For 10 films that contain lead, the aim is to find one with an ionisation energy of 6.47 eV (tolerance 0.08 eV). The ionisation energy was obtained one candidate at a time, using SCAN in VASP 6.6.1. All structures were relaxed with PBEsol before these calculations were carried out.

Earlier calculations provide band gap for all candidates, as summarised below.

| candidate | crystal structure | film | band gap (eV) |
|---|---|---|---|
| CdPbO2(010) | P2_1/m | 8.0 Å | 2.353 |
| CdPbS2(10-10) | R-3m | 3.5 Å | 0.810 |
| Sn2Pb3Te3Se2(010) | Imm2 | 12.5 Å | 0.637 |
| Pb2SeS(11-20) | P3m1 | 10.1 Å | 1.665 |
| PbTe(001) | rock salt | 19.3 Å | 1.071 |
| SnPbTeS(11-20) | R3m | 8.6 Å | 1.002 |
| PbSO3(010) | P2_1/m | 10.6 Å | 3.402 |
| MgPbO3(11-20) | R3c | 10.8 Å | 1.095 |
| SnPbTeSe(11-20) | R3m | 4.4 Å | 1.224 |
| PbSe(001) | rock salt | 18.3 Å | 0.944 |

Since earlier results for films that contain lead show that a higher ionisation energy is mostly found together with a larger band gap, the candidates were chosen accordingly.

PbSe(001) was calculated first and gives 4.56 eV.

The value is too low. A candidate with a larger band gap, CdPbO2(010) at 2.353 eV, was calculated next and yields 5.35 eV.

This is too low, so a crystal with a larger band gap is taken next: PbSO3(010), with a band gap of 3.402 eV. It gives 6.46 eV.

The search therefore stops here, since this is the crystal that was sought.